This part looks for a crystal among 12 crystals of space group I4/mmm whose minimum direct gap is 0.707 eV, with a tolerance of 0.100 eV. Candidates are calculated one after the other with PBE, using SIESTA 5.4.2. From previous calculations, the formation energy is known for all of the candidates. These values are collected in the table.

```
candidate   formation energy (eV/atom)
Ca2ZnCl2O2                       -2.37
Sc2SO2                           -3.06
Ba2Hf2SO5                        -3.12
YSc2InN4                         -1.48
Y2ScAlN4                         -1.58
CaSc2CO2                         -2.09
Sc2InN3                          -1.38
BaCu2S2                          -1.00
Na5BrCl4                         -1.89
Li3TaO4                          -2.49
Ca4Sb2O                          -1.71
Li2PdH4                          -0.36
```

Among crystals of space group I4/mmm, the minimum direct gap has mostly been found to decrease as the formation energy becomes higher in earlier results, so this helped decide which candidate to try next.

The search starts with Na5BrCl4, which gives 4.697 eV.

This is too high, so the next candidate has a higher formation energy: BaCu2S2, with -1.00 eV/atom. It gives 0.586 eV.

The value is too low. The next choice is therefore YSc2InN4, which has a lower formation energy of -1.48 eV/atom, and its result is 0.657 eV.

The result is within the tolerance, which means this crystal is the answer, found after three runs.